This section locates, by PBEsol calculations in GPAW, the biaxial strain in the (010) plane for which the volume per atom of Ta2Co5Ir (Amm2) equals 11.898 Å³ within 0.020 Å³. Calculations are available only at -3.6, -2.4, -1.2 and 0 %.

The calculation at 0 %, the starting point, gives 12.224 Å³.

The value so far is too high. Since stretching a crystal usually gives it more volume, the next run used -2.4 %, which gave 11.898 Å³.

The result meets the target of 11.898 Å³ within the tolerance, ending the search after two runs.